Among 13 crystals of space group Cm, one is sought whose volume per atom equals 12.35 Å³ within 0.70 Å³. Each candidate is calculated in turn with PBE+D4 in CP2K.

The following table gives the known mean atomic mass of every candidate.

| candidate | mean atomic mass (u) |
|---|---|
| Al5In2Sb5P2 | 73.9 |
| Ga3SbAsP | 72.8 |
| Al3Ga3PN5 | 32.6 |
| Al3Ga3SbN5 | 40.2 |
| Al3Ga4P3N4 | 36.3 |
| Al3Ga2InAs6 | 65.4 |
| Al3Ga2InAs2P4 | 50.7 |
| Ga5In2Sb5As2 | 95.5 |
| Ga5In2Sb5P2 | 89.2 |
| GaB2SbN2 | 40.2 |
| In2SbAs | 106.6 |
| Al6Sb2As3P | 55.1 |
| In3SbAs2 | 102.7 |

In earlier results for crystals of space group Cm, those with a higher mean atomic mass mostly had a larger volume per atom. The search relies on this trend when choosing candidates. The search begins with Al5In2Sb5P2, and the calculation gives 27.80 Å³. The value exceeds the target. The next choice is Al3Ga3PN5, which has a lower mean atomic mass of 32.6 u, and the calculation gives 12.30 Å³. That result is within the tolerance, so this is the crystal that was sought.